# A target band gap among crystals that contain lutetium

We have 12 crystals that contain lutetium and want the one whose band gap is 0.989 eV, give or take 0.200 eV. Using LAK in VASP 6.6.1, we compute the band gap candidate by candidate. From earlier calculations we already know the mean nearest-neighbour distance of each candidate:

| candidate | structure | mean nearest-neighbour distance (Å) |
|---|---|---|
| LuYAl2O6 | P4/mmm | 1.9939 |
| LuSc2AlO6 | P-6m2 | 2.0227 |
| LuRu2Si2 | I4/mmm | 2.5290 |
| CsLuSeS | P2/m | 2.9751 |
| CsLuS2 | R-3m | 2.9300 |
| LuYH6O6 | P-6 | 1.1697 |
| LaLuAl2O6 | Imm2 | 1.9890 |
| LuPtSb | half-Heusler | 2.8450 |
| LuAu | CsCl type | 3.0690 |
| LuTaO4 | P2/c | 1.9774 |
| LuYAl2O6 | R32 | 1.9621 |
| Sr2LuFeO6 | Fm-3m | 2.0915 |

We can use a trend from earlier results. For crystals that contain lutetium, the band gap is mostly smaller where the mean nearest-neighbour distance is larger. Our first calculation, for LuRu2Si2, gives 0.000 eV. Since the result is below the target, we pick Sr2LuFeO6, with a smaller mean nearest-neighbour distance of 2.0915 Å. Result: 0.889 eV. That matches 0.989 eV within the tolerance, so this crystal is our answer.